Finding the share of As replaced by P that gives GaAs (zinc blende) a target lattice parameter a

At which share of As replaced by P does the lattice parameter a of GaAs (zinc blende) come to 5.55 Å, within 0.01 Å? Calculations with LDA in Quantum ESPRESSO 7.5 answer this. Results are available for 0, 25, 50, 75 and 100 %, and nowhere in between.

The first run, at 75 %, gives 5.44 Å. The value is below the target. With only one run, the direction is not yet known, so 50 % is tried next and gives 5.50 Å.

A straight line through the last two runs reaches the target at about 29 %. The nearest available setting is 25 %, which gives 5.55 Å. That result is close enough to 5.55 Å, and the search stops after three runs.